A target elastic constant C33 among crystals of space group P4/nmm that contain gallium

The search covers 9 crystals of space group P4/nmm that contain gallium. Target: an elastic constant C33 of 150.39 GPa, within 3.00 GPa. Each candidate is calculated in turn, with PET-OMat-S in UPET 0.3.1. Earlier calculations supply the formation energy for each candidate. The table below gives them.

\begin{tabular}{lr}
\hline
candidate & formation energy (eV/atom) \\
\hline
SrGa2CdPd & -0.5376 \\
LaZn2GaAs & -0.5129 \\
Cr4AlGa & -0.0782 \\
MgCr4Ga & 0.1578 \\
YMnGa & -0.3341 \\
Cr4GaIn & 0.1287 \\
BaZn2Ga2 & -0.3400 \\
ZnCr4Ga & 0.0622 \\
YTiGa & -0.4308 \\
\hline
\end{tabular}

The choice is guided by earlier results for crystals of space group P4/nmm that contain gallium. There, a higher formation energy usually means a higher elastic constant C33.

YMnGa is calculated first. It gives 79.54 GPa.

Too low. ZnCr4Ga, with a higher formation energy of 0.0622 eV/atom, comes next. It yields 148.65 GPa.

This is the crystal that was looked for. The search took two runs.